Objective: one of 12 crystals of space group R-3m with an effective electron mass of 0.331 mₑ, to within 0.030 mₑ. Method: PBEsol in VASP 6.6.1, one candidate per run. Previously calculated minimum direct gaps for all candidates are as follows.

```json
[
  {"candidate": "Sr3Bi2O8", "minimum direct gap (eV)": 1.157},
  {"candidate": "LiAgH2", "minimum direct gap (eV)": 0.738},
  {"candidate": "Cs2Pb2O3", "minimum direct gap (eV)": 1.200},
  {"candidate": "BaZnC2O6", "minimum direct gap (eV)": 3.101},
  {"candidate": "Pb5Te2Se3", "minimum direct gap (eV)": 0.372},
  {"candidate": "K5CuSb2", "minimum direct gap (eV)": 0.992},
  {"candidate": "RbICl2", "minimum direct gap (eV)": 2.438},
  {"candidate": "GeSn5N8", "minimum direct gap (eV)": 0.301},
  {"candidate": "ScTlSe2", "minimum direct gap (eV)": 0.923},
  {"candidate": "Sr2PBr", "minimum direct gap (eV)": 1.500},
  {"candidate": "BaSrI2F2", "minimum direct gap (eV)": 2.544},
  {"candidate": "Cs2ZnS2O6", "minimum direct gap (eV)": 4.203}
]
```

Previous results for crystals of space group R-3m establish a tendency for the effective electron mass to be larger where the minimum direct gap is larger. The search makes use of this.

For GeSn5N8, the first candidate, the calculated effective electron mass is 0.100 mₑ. The last value lies below the target. Moving to a larger minimum direct gap, Cs2Pb2O3 (1.200 eV) is calculated, and 0.313 mₑ is obtained. As this result lies within tolerance of the target value, this crystal is the one sought.